**Finding a crystal with a set formation energy among crystals that contain aluminium**

Which of these 10 crystals that contain aluminium has a formation energy of -1.21 eV/atom, within 0.05 eV/atom? To answer that, the candidates were calculated one at a time with PBE+D3(BJ) in CP2K.

Here is the mean nearest-neighbour distance of each candidate, taken from earlier calculations:

```
candidate          mean nearest-neighbour distance (Å)
Al3Ga2InN6 (Cm)                                 1.9226
AlHO2 (Pmmn)                                    1.4317
AlGa2In9As12 (Cm)                               2.5770
LiAlAg2 (Heusler)                               2.6913
Al3Ag (C2/m)                                    2.7783
Al3GaC2O2 (Pm)                                  1.9191
Al4GaInN6 (Cm)                                  1.9120
Al4SbAs2P (Pm)                                  2.4431
Al3Sn (I4/mmm)                                  2.9810
Al3Ga3SbAs5 (Cm)                                2.4758
```

The choice is guided by earlier results for crystals that contain aluminium: in those, a larger mean nearest-neighbour distance mostly came with a higher formation energy.

I started with Al3GaC2O2, which gives -0.97 eV/atom.

This is more than the target, which points toward a smaller mean nearest-neighbour distance. Al4GaInN6, with 1.9120 Å, gives -1.07 eV/atom.

Too high, so the next choice is a crystal whose mean nearest-neighbour distance is smaller. That is AlHO2, at 1.4317 Å, and it comes out at -2.30 eV/atom.

So the search ends here with no hit. It is worth seeing how that conclusion is reached. The results and the guiding rule together say the wanted crystal should have a mean nearest-neighbour distance between 1.4317 Å and 1.9120 Å, and when I checked the candidates we had not run yet, none of them fell between those values. The closest result was Al4GaInN6's, at -1.07 eV/atom.